Question for this entry: which of the 10 point defects in crystals that contain sulfur reaches a change in volume per atom of -0.79 % (within 0.10 %)? Each candidate gets its own PBE+D3(BJ) calculation in GPAW. From earlier calculations I already have the distance to the site's neighbours of each candidate:

| candidate | crystal structure | defect | mean distance to neighbours (Å) |
|---|---|---|---|
| CuBiSCl2 | Cmcm | 25% Br | 2.9152 |
| Sn2SeS3 | P2/m | Bi-doped, cell of 24 atoms | 3.0444 |
| ZrSnSe3S | P3m1 | Br-doped, cell of 24 atoms | 2.8162 |
| WMoSeS3 | P3m1 | 16.7% Bi | 2.9028 |
| NbWSe2S2 | P-6m2 | Cl-doped, cell of 24 atoms | 2.5049 |
| W2Mo2Se5S3 | P3m1 | Fe-doped, cell of 36 atoms | 2.3760 |
| Hf2TeSe2S | P3m1 | 11.1% Cl | 2.7053 |
| W3MoS8 | Pmm2 | P-doped, cell of 24 atoms | 2.4192 |
| Hf2Se3S | P3m1 | As-doped, cell of 24 atoms | 2.6504 |
| Ga4Te2SeS | P3m1 | 12.5% Si | 2.5940 |

For point defects in crystals that contain sulfur, earlier results suggest that when the distance to the site's neighbours is larger, the change in volume per atom is mostly larger as well. That guides my next pick.

Starting with Ga4Te2SeS with 12.5% Si, I get a change in volume per atom of -0.96 %. That is too low, so next is a crystal with a larger distance to the site's neighbours: As-doped Hf2Se3S, at 2.6504 Å. It gives -0.83 %. Good enough: this crystal meets the target, and it took two runs.